### Tuning the density of ZrHfGe2O8 (P2) through the biaxial strain in the (100) plane

To find the biaxial strain in the (100) plane that gives ZrHfGe2O8 (P2) a density of 6.13 g/cm³ (within 0.01 g/cm³), I ran UPET 0.3.1 with PET-MAD-S 1.6 at several settings. The calculations can only be done at -1, -0.5, 0, +0.5 and +1 %, so those are the values to pick from.

First I tried 0 %. The result was 6.18 g/cm³.

The value so far is too high. We know that stretching a crystal usually lowers its density. So I tried +1 % next. It gives 6.13 g/cm³. This lies within the tolerance of the target. The search took two runs.